For Si5Ge4Sn (R3m), the pressure is varied until the density equals 4.140 g/cm³ within 0.010 g/cm³. Each run is a PBEsol calculation in VASP 6.6.1. Only the settings 0, 1, 2 and 4 GPa can be run.

A first calculation at 4 GPa returns 4.294 g/cm³.

Pressure raises the density. With the value too high, this points to 1 GPa as the next setting. Result: 4.145 g/cm³. This is within tolerance of the target, and the search ends.